The task is to find, among 14 crystals that contain indium, a crystal with a bulk modulus of 150.70 GPa within 4.00 GPa. We use PBE in the unnamed code and treat the candidates one by one.

Earlier calculations give the mean nearest-neighbour distance of each candidate, as the following table lists.

| candidate | structure | mean nearest-neighbour distance (Å) |
|---|---|---|
| YGaInN3 | Cc | 2.059 |
| ScAl2GaIn2N6 | Cm | 1.985 |
| LiInAg6O4 | R-3m | 2.051 |
| ScAl3In2N6 | Cm | 1.980 |
| La4InGe4Sn | P4/m | 2.903 |
| Ga3In2N5 | C2 | 2.014 |
| InSb | NiAs type | 3.087 |
| GaIn2Sb2P | P3m1 | 2.649 |
| Sr2YInTe5 | Cmc2_1 | 3.012 |
| InCu2Sb | P-6m2 | 2.627 |
| Al2GaIn3N6 | C2/m | 2.160 |
| In4SbAsP2 | Amm2 | 2.641 |
| YInB2N4 | Cm | 1.685 |
| GaIn2N3 | P3m1 | 2.070 |

The choice of the next candidate follows a trend seen in earlier results for crystals that contain indium: a larger mean nearest-neighbour distance mostly comes with a lower bulk modulus. The search starts with ScAl3In2N6. Its bulk modulus is 155.69 GPa. Since the result exceeds the target, the next candidate has a larger mean nearest-neighbour distance. We take Ga3In2N5 (2.014 Å) and find 149.13 GPa. The crystal therefore satisfies the condition, and the search stops here.